The aim was to find which of 14 crystals of three elements had a minimum direct gap of 4.1 eV, within 0.2 eV. The minimum direct gap was calculated for one candidate at a time with PW91 in GPAW. All structures were taken from prior relaxations with PBEsol. The table below gives the known mean atomic mass of every candidate.

```
candidate         structure  mean atomic mass (u)
Zn6Te5Se                 C2                 92.44
YAlSe3                 R-3c                 70.56
Ga2AsP                  R3m                 61.34
Li2CuBr3              P-3m1                 52.86
InAlSb2               I-42d                 96.33
Li2PtF6            P4_2/mnm                 35.88
ZrHfO4                   Cm                 55.62
InAlN2                 P3m1                 42.45
Pb2TeSe                R-3m                155.24
AlGaO3                  R3c                 28.94
Li2CuI3               P-3m1                 76.35
ScAlN2                 P3m1                 24.99
KMgF3      cubic perovskite                 24.08
LuSF                   R-3m                 75.34
```

Earlier data on crystals of three elements linked a higher mean atomic mass with a smaller minimum direct gap in most cases. This relation, limited to crystals of three elements, directed the search. For InAlN2, the first candidate, the result was 0.7 eV. The result lay below the target. The next candidate, KMgF3, had a lower mean atomic mass (24.08 u) and gave 7.5 eV. From the last two points, a straight line gave about 33.27 u for the mean atomic mass at the target. Li2PtF6, with 35.88 u, was nearest among those left and gave 2.6 eV. The last two results, joined by a straight line, pointed to a mean atomic mass of about 32.27 u. Among the remaining crystals, AlGaO3 was closest at 28.94 u, giving 4.1 eV. It matched 4.1 eV within the tolerance, which identified it as the crystal looked for. The search took four runs.